I tried to determine the pressure at which GaAlSb2 (P-4m2) reaches a volume per atom of 26.916 Å³, allowing a deviation of 0.100 Å³. All runs were done with PET-OMAD-S in UPET 0.3.1. My calculations are limited to the settings 0, 1, 2 and 4 GPa.

My first run, at 0 GPa, gave 28.828 Å³.

The value so far was too high. Since pressure lowers the volume per atom, I moved to 2 GPa, which gave 27.788 Å³.

From a linear estimate based on the last two runs, the target should be at about 3.7 GPa. I ran the closest available setting, 4 GPa, and got 26.910 Å³.

Since this lies within the tolerance, I took it as the final result and stopped.

All of the runs from this section are summarised below in the order they were made.

| pressure (GPa) | volume per atom (Å³) |
|---|---|
| 0 | 28.828 |
| 2 | 27.788 |
| 4 | 26.910 |